The biaxial strain in the (0001) plane that gives SrHgO2 (R-3m) a chosen mean nearest-neighbour distance

At which biaxial strain in the (0001) plane does the mean nearest-neighbour distance of SrHgO2 (R-3m) reach 2.1446 Å? A deviation of 0.0005 Å is allowed. The runs use MACE-MPA-0 in MACE. The settings at which a calculation may be performed are restricted to -1.5, -0.75, 0, +0.75 and +1.5 %.

The first run is at 0 %. It gives 2.1419 Å. So far the result was too low. It is known that stretching a crystal usually moves its atoms apart. That pointed to +1.5 % as the next setting. The run gave 2.1473 Å. A linear estimate from the last two runs points to about +0.75 %. The run at +0.75 % is the nearest possible. Its value is 2.1445 Å. The target is 2.1446 Å, and this is within the tolerance. We stop here.